Here the pressure is varied until the mean nearest-neighbour distance of Tc (hcp) lies within 0.003 Å of 2.668 Å. Every run uses PBE and the program SIESTA 5.4.2. The calculations can be carried out only at the following settings: 0, 5, 10 and 20 GPa.

The opening run is made at 0 GPa, and it returns 2.720 Å.

As the current value is too high and pressure usually brings the atoms closer together, the search moves to 10 GPa. This gives 2.694 Å.

From a linear estimate, about 20.0 GPa should hit the target. The closest available setting is 20 GPa, and its result is 2.669 Å.

The value is now close enough to 2.668 Å, and no further runs are needed.